# Searching crystals of space group Fm-3m for a wanted entropy at 298 K

Out of 15 crystals of space group Fm-3m, which one has an entropy at 298 K of 11.43 J/(K·mol of atoms) (within 1.00 J/(K·mol of atoms))? To find out, we calculated the entropy at 298 K for the candidates one after the other, using PBEsol in VASP 6.6.1.

For every candidate the mean atomic mass is already known, and we list it here.

| candidate | mean atomic mass (u) |
|---|---|
| Ba2RuH6 | 42.4 |
| VCr3 | 51.7 |
| Rb2NaRhF6 | 41.1 |
| W3Mo | 161.9 |
| Sc6InSnC2 | 52.7 |
| Mg2RuH6 | 17.3 |
| NbMo3 | 95.2 |
| LiScAl6 | 26.7 |
| Cs2NaInF6 | 51.8 |
| Sc6InSnB2 | 52.5 |
| Li3Sb | 35.6 |
| Na3Sb | 47.7 |
| Cs2AgSbCl6 | 70.8 |
| Ca2FeH6 | 15.8 |
| Sr2RuH6 | 31.4 |

Our choice was guided by earlier results for crystals of space group Fm-3m, where those with a higher mean atomic mass mostly also have a higher entropy at 298 K. First we calculated Rb2NaRhF6: 30.71 J/(K·mol of atoms). This is higher than we want, so we went to Ca2FeH6, whose mean atomic mass of 15.8 u is lower. We get 10.70 J/(K·mol of atoms). This crystal fits the target of 11.43 J/(K·mol of atoms), and the search ends after two runs.